# Target strain normal to the plane for Zn3Hg2Te4Se (Imm2): search over biaxial strain in the (001) plane

This search targets a strain normal to the plane of 2.19 %, within 0.40 %, for Zn3Hg2Te4Se (Imm2), varying the biaxial strain in the (001) plane. All runs use LDA in VASP 6.6.1. Runs can be performed at -3, -1.5, +1.5 and +3 %, and at no other setting.

At -3 %, the first run yields 3.81 %. It is known that a crystal that is stretched in a plane usually gets thinner across it. As the value was too high, the search moved to +1.5 %, and the result was -1.97 %. From a straight line through the two latest runs, the target lies at about -1.7 %. The nearest setting available is -1.5 %. It gives 1.92 %. The deviation from the target is within the tolerance. The search therefore ends.